We look for the strain along [100] under uniaxial stress at which Al3CoCuRu (Amm2) has a uniaxial stress of 0.99 GPa. A result within 0.20 GPa of this counts as a match. All runs use CHGNet 0.3.0 in the chgnet package. We cannot choose any setting we like here. The only ones we can run are -2.4, -1.2, +1.2 and +2.4 %.

Our first calculation is at -1.2 %, and the result is -1.09 GPa. The value so far is too low. We know that more stretching needs more tensile stress, so the next setting should lie on the side this points to. We try +1.2 %, which gives 1.03 GPa.

Because this is within the tolerance, the search is finished after two runs. Interpolation between the calculated points puts the exact value of 0.99 GPa at about +1.15 %.